Which of 13 films with (001) faces has a surface energy of 1.626 J/m², within 0.070 J/m²? To answer this, candidates are calculated one after another using PET-OMat-S in UPET. Earlier calculations give the following values of mean nearest-neighbour distance for the candidates.

```
candidate,crystal structure,film,mean nearest-neighbour distance (Å)
AlAg(001),I4_1/amd,6.3 Å,2.875
FeCo2Se4(001),C2/m,10.7 Å,2.274
CoMo2S4(001),C2/m,10.8 Å,2.256
CoPdSi2(001),P2_1,9.2 Å,2.353
TiAu4(001),I4/m,4.0 Å,2.700
CoNiAs2(001),Pnnm,5.4 Å,2.319
Al2O3(001),C2/m,16.5 Å,1.785
Zr3VO8(001),Immm,3.4 Å,1.983
HfNi4As2(001),P4_2/mnm,9.4 Å,2.397
CoSb2(001),P2_1/c,8.8 Å,2.478
Ti4NbN5(001),Immm,15.2 Å,2.072
Ta2NbC3(001),Immm,14.3 Å,2.199
IrO2(001),rutile,9.5 Å,1.941
```

Previous results show a tendency, within films with (001) faces, for a larger mean nearest-neighbour distance to go with a lower surface energy. This informs the order in which candidates are examined.

A first calculation, for Ta2NbC3(001), returns 2.910 J/m². Since the result is above the target, AlAg(001) is chosen next for its larger mean nearest-neighbour distance of 2.875 Å. Its result is 0.925 J/m². Linear estimate from the last two results: mean nearest-neighbour distance about 2.636 Å. Closest remaining candidate: TiAu4(001), at 2.700 Å. Result: 1.238 J/m². A straight line through the two most recent results gives an estimated mean nearest-neighbour distance of 2.483 Å for the target. CoSb2(001), whose mean nearest-neighbour distance of 2.478 Å is the nearest available, gives 0.733 J/m². Contrary to expectation, CoSb2(001) takes the value further from the target, which shows that the mean nearest-neighbour distance does not determine everything. The search goes on. With the value below the target, a candidate with a smaller mean nearest-neighbour distance is needed, and CoMo2S4(001) (2.256 Å) gives 1.624 J/m². The result is within tolerance of the target, which identifies this as the crystal sought.